In this exercise, the pressure is varied until the volume per atom of HfSi3C4 (P3m1) equals 11.83 Å³ within 0.02 Å³. The values are calculated with PBE using GPAW 26.7.0. The admissible settings for a run are 0, 1.5, 3 and 6 GPa. No other values can be treated.

We begin at 0 GPa, which yields 11.92 Å³. We know from physics that pressure lowers the volume per atom. With the present value too high, the appropriate next setting is 3 GPa, and the calculation there gives 11.74 Å³. From a linear estimate based on the last two runs, the target should be reached at about 1.5 GPa. The run at 1.5 GPa, the nearest possible setting, gives 11.83 Å³. This lies within the tolerance of the target, and the search ends here after three runs.